## Solution: choosing the biaxial strain in the (0001) plane that gives TaMoSe2S2 (P3m1) its wanted volume per atom

For TaMoSe2S2 (P3m1), find the biaxial strain in the (0001) plane at which the volume per atom comes to 19.80 Å³ within 0.10 Å³. Each run is a calculation with rev-vdW-DF2 in CP2K. The setting must be one of -1.5, 0, +1.5 and +3 %, as no other runs are possible.

At 0 %, the first run gives 20.07 Å³. The value so far is too high. Since stretching a crystal usually gives it more volume, the next setting is -1.5 %, which gives 19.58 Å³. As the target of 19.80 Å³ sits between the results of the neighbouring settings -1.5 % and 0 % and neither is within the tolerance, no setting fits. -1.5 % is the closer of the two, at 19.58 Å³. Drawing a straight line between the two results, the target would be met at about -0.8 %.